Among 15 crystals that contain boron, we seek one whose effective electron mass equals 0.20 mₑ within 0.02 mₑ, evaluating the candidates one after another with PBE in CP2K 2026.2.

The candidates and their minimum direct gaps, known from earlier calculations, are listed below.

| candidate | structure | minimum direct gap (eV) |
|---|---|---|
| Sc3AlB2N6 | Cm | 1.7 |
| AlGaBP3 | C222_1 | 1.4 |
| GaInB2N4 | P-42m | 1.7 |
| Al2BN3 | P6_3mc | 4.6 |
| SrSnB2O6 | R-3 | 4.0 |
| Ag3BO3 | R-3c | 0.9 |
| BPO4 | I-4 | 7.5 |
| LiBS2 | I-42d | 2.7 |
| Ga2BP3 | Cc | 1.6 |
| Al3In2BN6 | P3m1 | 0.3 |
| AlInB2P4 | Amm2 | 0.4 |
| LaIn3B4O12 | R32 | 3.5 |
| In3B2N5 | R3m | 0.4 |
| ScGa2BN4 | Pm | 2.5 |
| SiPbB12 | P4/mmm | 0.4 |

The choice of candidates was guided by earlier results for crystals that contain boron, in which a larger minimum direct gap mostly came with a larger effective electron mass.

The first candidate is SiPbB12, whose effective electron mass comes out as 0.29 mₑ.

With the result too high, the search moves to Al3In2BN6, whose minimum direct gap of 0.3 eV is smaller, and obtains 0.20 mₑ.

The search thus ends with this crystal as the one that was sought.